Calculations with PBEsol in Quantum ESPRESSO 7.5 were run to find the pressure that brought the density of Zr2SN2 (P6_3/mmc) to 5.761 g/cm³ within 0.007 g/cm³. Only the settings 0, 1.5, 3 and 4.5 GPa were available for runs.

At 0 GPa, the initial run yielded 5.667 g/cm³. Because pressure raises the density, and because the value so far was too low, the search continued with 1.5 GPa. This run gave 5.716 g/cm³. A straight line through the last two runs reached the target at about 2.9 GPa. The nearest available setting was 3 GPa, which gave 5.763 g/cm³. That value lay within the tolerance, and the search was closed.